Question: which of 11 crystals of space group P4mm reaches a volume per atom of 13.0 Å³, within 0.3 Å³? Candidates are taken one by one and calculated with PBEsol in VASP.

For every candidate the mean atomic mass is known in advance. It is given in the table below.

\begin{tabular}{lr}
\hline
candidate & mean atomic mass (u) \\
\hline
Ca2TaGaN4 & 48.4 \\
Zr2Ti2SiGe & 63.1 \\
CoSbO3 & 45.7 \\
TiCuIrW & 121.9 \\
SrHfO3 & 62.8 \\
LiTaO3 & 47.2 \\
Cd2Fe3Co3C2 & 59.3 \\
NbSnPb2O6 & 72.2 \\
VWSi3Ge & 65.3 \\
Ta4SeS & 139.1 \\
ScCoBC & 31.7 \\
\hline
\end{tabular}

To choose among the candidates, we use what earlier results show for crystals of space group P4mm: a higher mean atomic mass mostly comes with a larger volume per atom.

The first candidate is Zr2Ti2SiGe, with a volume per atom of 17.7 Å³. Since the value lies above the target, we take ScCoBC, whose mean atomic mass is lower at 31.7 u. Its result is 10.5 Å³. Through the last two results a straight line suggests a mean atomic mass near 42.6 u. CoSbO3, at 45.7 u, is the nearest of the remaining candidates and gives 10.9 Å³. Too low, so a higher mean atomic mass is wanted next. SrHfO3, with 62.8 u, gives 13.8 Å³. The linear estimate from the last two results is a mean atomic mass of about 58.1 u. The closest remaining candidate is Cd2Fe3Co3C2 (59.3 u). It gives 11.0 Å³. After five runs, the search ends without a match. The results so far, together with the rule that guided the search, place the wanted mean atomic mass between 59.3 u and 62.8 u, but none of the untried candidates falls in that range. The closest result was that of SrHfO3, at 13.8 Å³.